The search covers 12 crystals that contain phosphorus, with the goal of a mean nearest-neighbour distance of 2.381 Å within 0.040 Å. One candidate at a time is calculated with r2SCAN+rVV10, run in the unnamed code.

The mean atomic mass of each candidate is known beforehand and appears in the table below.

| candidate | structure | mean atomic mass (u) |
|---|---|---|
| Ga3SbAsP | Imm2 | 72.80 |
| Nb3AsP2 | C2 | 69.26 |
| GaAu5P | P4/mmm | 155.08 |
| InB5PN5 | P3m1 | 22.49 |
| Al4SbAsP2 | I-42m | 45.82 |
| Ga2InAsP2 | Cc | 65.19 |
| AgBiP2Se6 | R-3 | 85.26 |
| NaMnPO4 | Pnma | 24.70 |
| Sr2NiCuP2 | P-6m2 | 59.90 |
| InB5P6 | Amm2 | 29.56 |
| In6SbAs2P3 | P31m | 87.79 |
| ScPbPI2 | P-6m2 | 107.39 |

Previous work on crystals that contain phosphorus indicates that a higher mean atomic mass usually accompanies a larger mean nearest-neighbour distance. This relation helps decide which candidate to try next.

1. The first calculation, for Ga3SbAsP, yields a mean nearest-neighbour distance of 2.453 Å.
2. Since the last result is too high, Ga2InAsP2 is chosen next for its lower mean atomic mass of 65.19 u. The calculation gives 2.405 Å.

Its result matches the target of 2.381 Å within the tolerance, so the search stops after two runs with this crystal.